Screening crystals of space group P3m1 that contain nitrogen by effective electron mass

One at a time, 15 crystals of space group P3m1 that contain nitrogen are calculated with PBEsol in VASP 6.6.1 until one has an effective electron mass of 0.224 mₑ, within 0.020 mₑ.

The minimum direct gap of every candidate is already known from earlier calculations. The values are these.

| candidate | minimum direct gap (eV) |
|---|---|
| Sc3In4BN8 | 0.453 |
| YGa3In2N6 | 0.559 |
| Y2Sc3InN6 | 1.069 |
| InSiCN | 1.551 |
| Y3Ga2InN6 | 0.927 |
| ZnSiN2 | 0.718 |
| Y4AlInN6 | 1.444 |
| Al3In5N8 | 0.498 |
| Al4GaInN6 | 1.423 |
| YAlIn2N4 | 0.783 |
| ScAl3N4 | 3.015 |
| Sc2AlGa3N6 | 1.791 |
| Y3Al2GaN6 | 1.740 |
| Al2GaB3N6 | 3.608 |
| Al4GaBN6 | 3.503 |

Among crystals of space group P3m1 that contain nitrogen, a larger minimum direct gap has mostly gone with a larger effective electron mass in earlier results. The search uses this as a guide, within crystals of space group P3m1 that contain nitrogen.

First candidate: Sc3In4BN8. It gives 0.186 mₑ.

Below the target, so the search moves to a larger minimum direct gap. ZnSiN2, with 0.718 eV, gives 0.230 mₑ.

Having found the crystal that meets the target, the search stops after two runs.